## Finding a wanted band gap among crystals of space group R3

The task is to find which of 13 crystals of space group R3 has a band gap of 2.8 eV, within 0.2 eV. The band gap is calculated for one candidate at a time, with revTPSS in VASP. All structures had first been relaxed with PBEsol.

The table below gives the known mean atomic mass of each candidate.

| candidate | mean atomic mass (u) |
|---|---|
| AlGaIn2O6 | 42.2 |
| AlGaIn2S6 | 51.9 |
| Li2TaSbO6 | 41.3 |
| AlGa2InO6 | 37.7 |
| Pt4Bi7Sb | 197.1 |
| Sc2AlGaO6 | 28.3 |
| NiIr3Si4 | 93.5 |
| AlGaIn2Se6 | 80.0 |
| AlGa3O6 | 33.2 |
| Na7Pt4Sb | 88.6 |
| Ge3Sn3N8 | 49.0 |
| Co4Si3Ge | 49.1 |
| Al3GaO6 | 24.7 |

Among crystals of space group R3, a higher mean atomic mass mostly goes with a smaller band gap. Earlier results show this. The choice of candidate follows from it.

1. A first calculation for AlGaIn2Se6 gives 0.0 eV.
2. The value falls short. A lower mean atomic mass should help. Al3GaO6 has 24.7 u and gives 5.0 eV.
3. The last two results suggest, on a straight line, a mean atomic mass of about 49.0 u. The nearest candidate still open is Ge3Sn3N8 (49.0 u). Its result is 0.7 eV.
4. The last two results define a straight line. It reaches the target at a mean atomic mass of roughly 37.1 u. AlGa2InO6, at 37.7 u, is the nearest remaining crystal. It yields 2.7 eV.

This is the crystal sought. The search is complete.